This search aims to find the share of Te replaced by S at which SrTe (rock salt) attains a mean nearest-neighbour distance of 3.30 Å, to within 0.02 Å, using PBEsol calculations in VASP 6.6.1. Runs were possible at 0, 25, 50, 75 and 100 % and at no other settings, which limits the question to these points.

The search opens with a run at 100 %, which gives 2.99 Å. With the first run at a limit of the range and its value too low, the search could move in one direction only. It turned next to 75 %, and the result was 3.08 Å. From the last two runs, a linear estimate puts the target at roughly 14 %. At 25 %, the closest setting available, the result is 3.24 Å. Following a linear estimate of about 6 % from the last two runs, we take the closest available setting, 0 %, which gives 3.31 Å. This meets the target of 3.30 Å within the tolerance, and the search stops.